The minimum direct gap of WO3 (ReO3 type) is to be brought to 3.57 eV, within 0.01 eV, by adjusting the biaxial strain in the (001) plane. All runs use PBE0@PBE in GPAW 26.7.0. Prior to these calculations, all structures were relaxed using PBEsol. The runs were restricted to 0, +1, +2 and +3 %, and no other settings can be evaluated.

The search begins at 0 %, which gives 3.79 eV. An extreme setting was used for the first run, and the resulting value exceeded the target. The remaining settings all lie on one side of it. Of these, +2 % came next and gave 3.66 eV. A linear estimate from the last two results places the target near +3.4 %. At +3 %, the closest setting available, the value is 3.57 eV. This lies within the tolerance, and the search ends here.

Table of all runs, listed in the order of execution:

```
strain (%),minimum direct gap (eV)
0,3.79
2,3.66
3,3.57
```